## ZrMoO5 (Pm): setting the volume per atom by changing the biaxial strain in the (010) plane

For ZrMoO5 (Pm), the biaxial strain in the (010) plane is changed until the volume per atom is 14.229 Å³, within 0.030 Å³. All runs are done with PBE in VASP. Only the values -1, -0.5, 0, +0.5 and +1 % can be sampled in the calculations.

We start at 0 %. The result is 14.051 Å³. The value is too low at this point. We moved to +1 %, since stretching a crystal usually gives it more volume. The new value is 14.303 Å³. A linear estimate from the last two runs puts the target near +0.71 %. The closest setting is +0.5 %. It gives 14.177 Å³. The search stops here with no result within the tolerance. The neighbouring settings +0.5 % and +1 % bracket the target of 14.229 Å³. The closer one is +0.5 %, at 14.177 Å³. A linear estimate between them puts the target at about +0.71 %.

All runs described above are listed below in the order they were made.

| strain (%) | volume per atom (Å³) |
|---|---|
| 0 | 14.051 |
| 1 | 14.303 |
| 0.5 | 14.177 |